### Crystals of space group Fmm2 that contain arsenic screened for a given lattice parameter c

Calculations with PBE in the unnamed code were run one candidate at a time to find which of 9 crystals of space group Fmm2 that contain arsenic had a lattice parameter c of 12.19 Å, within 0.05 Å.

Before the search, the mean atomic mass of every candidate was already known. The values are listed here.

<table>
<tr><th>candidate</th><th>mean atomic mass (u)</th></tr>
<tr><td>Al2Ga2AsP3</td><td>45.2</td></tr>
<tr><td>Al2Ga2As3P</td><td>56.1</td></tr>
<tr><td>Mg6BiSbAs2</td><td>62.6</td></tr>
<tr><td>Ga3InAs2P2</td><td>67.0</td></tr>
<tr><td>Al2In2AsP3</td><td>56.4</td></tr>
<tr><td>GaIn3As2P2</td><td>78.2</td></tr>
<tr><td>Al2Ga2SbAs3</td><td>67.5</td></tr>
<tr><td>GaIn3Sb2As2</td><td>100.9</td></tr>
<tr><td>Al2In2As3P</td><td>67.4</td></tr>
</table>

Among crystals of space group Fmm2 that contain arsenic, earlier results indicated that the lattice parameter c was mostly larger where the mean atomic mass was higher. The search was guided by this.

1. The search began with Al2Ga2SbAs3. Its lattice parameter c was calculated as 11.69 Å.
2. With the result too low, we chose GaIn3As2P2, whose mean atomic mass of 78.2 u was higher. Its calculation gave 11.91 Å.
3. The result was below the target, and we moved to a higher mean atomic mass with GaIn3Sb2As2 (100.9 u), which gave 12.61 Å.

The search ended without a match. From the results so far and the rule that guided the search, the wanted crystal was expected to have a mean atomic mass between 78.2 u and 100.9 u, but none of the untried candidates fell in that range. The closest result was that of GaIn3As2P2, at 11.91 Å.